Searching crystals that contain gallium for a wanted Young's modulus

Among 12 crystals that contain gallium, we want one whose Young's modulus is 78.30 GPa, within 5.00 GPa. The Young's modulus comes from SevenNet-l3i5 calculations in SevenNet 0.13.0, one crystal at a time.

Earlier calculations give the mean nearest-neighbour distance of each candidate. The table lists them.

```json
[
  {"candidate": "GaInSb2", "structure": "P3m1", "mean nearest-neighbour distance (Å)": 2.75},
  {"candidate": "GaIn3N4", "structure": "P-43m", "mean nearest-neighbour distance (Å)": 2.07},
  {"candidate": "AlGa4SbAsP3", "structure": "Cm", "mean nearest-neighbour distance (Å)": 2.42},
  {"candidate": "GaInBi2", "structure": "P-4m2", "mean nearest-neighbour distance (Å)": 2.83},
  {"candidate": "Y3Al4GaO12", "structure": "R3", "mean nearest-neighbour distance (Å)": 1.95},
  {"candidate": "AlGaAu", "structure": "half-Heusler", "mean nearest-neighbour distance (Å)": 2.65},
  {"candidate": "AlGa3TeSeS2", "structure": "P1", "mean nearest-neighbour distance (Å)": 2.39},
  {"candidate": "GaB2SbP2", "structure": "P3m1", "mean nearest-neighbour distance (Å)": 2.11},
  {"candidate": "AlGa4SbAs2P2", "structure": "Cm", "mean nearest-neighbour distance (Å)": 2.44},
  {"candidate": "Al3Ga2In2P7", "structure": "I-4m2", "mean nearest-neighbour distance (Å)": 2.42},
  {"candidate": "Li2GaInO4", "structure": "C222_1", "mean nearest-neighbour distance (Å)": 1.92},
  {"candidate": "Ga2Ir", "structure": "P4/mmm", "mean nearest-neighbour distance (Å)": 2.59}
]
```

This rule holds for crystals that contain gallium in earlier results: if the mean nearest-neighbour distance is larger, the Young's modulus is mostly lower. It guides the search.

The search begins with AlGa4SbAsP3, which gives 87.80 GPa.

The value is above the target. So the next crystal should have a larger mean nearest-neighbour distance. AlGa4SbAs2P2 has 2.44 Å, and it gives 84.08 GPa.

The result is too high, so we go to a larger mean nearest-neighbour distance. The next candidate is Ga2Ir (mean nearest-neighbour distance 2.59 Å). We get 74.93 GPa.

So this crystal is the one we wanted. We stop.